# Searching among crystals that contain phosphorus for a target minimum direct gap

We have 9 crystals that contain phosphorus and want one with a minimum direct gap of 0.775 eV, give or take 0.080 eV. The minimum direct gap is calculated with HSE06@PBE, using GPAW, for one crystal at a time. The structures used here had already been relaxed with another method, PBEsol. To guide the search we use the mean atomic mass, already known for each candidate and listed below.

| candidate | mean atomic mass (u) |
|---|---|
| CaLiGaP2 (I-4m2) | 35.74 |
| ZrP2S6 (Fdd2) | 38.39 |
| In2AsP (P-4m2) | 83.88 |
| Ca3PCl3 (Pm-3m) | 36.79 |
| AlGa5As2P4 (Cm) | 54.11 |
| CsP4F13 (I-4) | 27.99 |
| BaPTe3 (P2_1/c) | 110.22 |
| Ga2In2AsP3 (Pmm2) | 67.12 |
| Al3Ga3AsP5 (P3m1) | 43.33 |

Earlier results for crystals that contain phosphorus suggest a trend: a higher mean atomic mass usually comes with a smaller minimum direct gap. The choice of candidates follows this trend. The search starts at AlGa5As2P4, and the minimum direct gap we obtain is 2.165 eV. To bring the result down, we pick a crystal with a higher mean atomic mass, namely In2AsP at 83.88 u. The calculation gives 0.769 eV. This result agrees with 0.775 eV within the tolerance, and the search ends with this crystal after two runs.